At which thickness of a film with (010) faces does the ionisation energy of SiGeO4 (P2_1/c) reach 8.239 eV, within 0.020 eV? This section answers the question with PBEsol calculations in SIESTA. Before these calculations, all structures were relaxed with PBE. Calculations are available only at 4.4, 6.6, 8.7 and 10.9 Å.

At 6.6 Å, the starting point, the value is 8.403 eV.
The result lies above the target. To find out which way to move, a second run is made at 10.9 Å, giving 8.241 eV.
This satisfies the tolerance around the target 8.239 eV, and the search concludes after two runs.